The task: among 10 films with (110) faces, find a crystal with a minimum direct gap of 2.18 eV, within 0.10 eV. Quantum ESPRESSO 7.5 with PBEsol calculates one candidate after another.

For each candidate, the mean nearest-neighbour distance is already known from earlier calculations:

```
candidate      crystal structure                    film  mean nearest-neighbour distance (Å)
Ba2YTaO6(110)              Fm-3m                   6.0 Å                                2.105
Al2SbAs(110)                   –  8 Å, Sb at the surface                                2.478
AlSb(110)            zinc blende                  13.1 Å                                2.654
Al2O3(110)                  C2/m                   8.5 Å                                1.767
CsKSiF6(110)               F-43m                   6.1 Å                                1.948
BeTe(110)            zinc blende                   7.9 Å                                2.385
BaTe(110)              rock salt                  14.7 Å                                3.390
Hg2SeS(110)               Pmc2_1                   7.4 Å                                2.506
GaN(110)             zinc blende                  15.9 Å                                1.922
InCuSe2(110)               I-42d                   8.2 Å                                2.400
```

Earlier results for films with (110) faces show that those with a larger mean nearest-neighbour distance mostly have a smaller minimum direct gap, and this guides the choice of the next candidate.

A first calculation for CsKSiF6(110) yields 6.65 eV. A larger mean nearest-neighbour distance should bring the value down, so we try AlSb(110) (2.654 Å) and find 1.16 eV. A straight line through the last two results puts the target at a mean nearest-neighbour distance of about 2.523 Å. Among the crystals left, Hg2SeS(110) comes nearest with 2.506 Å, and it gives 0.57 eV. Here the rule of thumb fails: Hg2SeS(110) moves away from the target, which shows that the mean nearest-neighbour distance is only part of the picture. A smaller mean nearest-neighbour distance should raise the value, so we try Ba2YTaO6(110) (2.105 Å) and find 2.33 eV. The result lies above the target. We therefore turn to BeTe(110), whose mean nearest-neighbour distance of 2.385 Å is larger, and obtain 2.23 eV. The crystal thus fulfils the condition, and the search ends after five runs.